Question: which biaxial strain in the (10-10) plane brings the minimum direct gap of Al3Sb2As (P3m1) to 0.260 eV, within 0.008 eV? We use PBE+D3 calculations in Quantum ESPRESSO to find out. The structures used here come from an earlier relaxation with PBEsol, which is another method. The available settings are -3, -2, -1 and 0 %. No other values can be used.

We start at 0 %. The result is 0.426 eV.
Our first run took an end setting. The value came out too high. So we can only move in one direction. We try -1 % and get 0.391 eV.
The step helped, but not enough. The next run is further on, at -2 %. It gives 0.337 eV.
A straight line through the last two points crosses the target near -3.4 %. The closest setting we can run is -3 %. It gives 0.264 eV.
That meets the target of 0.260 eV. No more runs are needed.